The task: among 10 crystals that contain ruthenium, find a crystal with a volume per atom of 13.24 Å³, within 0.05 Å³. MACE with MACE-MPA-0 calculates one candidate after another.

We start from the mean atomic mass of each candidate, which the table gives:

```
candidate,structure,mean atomic mass (u)
AlCoRuGe,P4mm,64.90
AgRu3,P4/mmm,102.77
Co4RuSi10,I4/mmm,41.18
Sr2ScRuO6,R-3,41.73
Ca2RuO4,Cmce,35.03
SrCaTiRuO6,P4mm,37.26
AlRu,P2_13,64.03
Sr2HfRuO6,I4/m,55.08
Zn2FeRu3Ge2,I4mm,79.38
HfRuPb2O6,P4/mmm,79.00
```

The choice follows a trend from earlier results for crystals that contain ruthenium: those with a higher mean atomic mass mostly have a larger volume per atom.

For Ca2RuO4, the first candidate, the calculated volume per atom is 12.73 Å³. The value falls short, so the search moves to a higher mean atomic mass. Sr2HfRuO6, at 55.08 u, returns 13.27 Å³. With this result, the search has found the crystal it needs.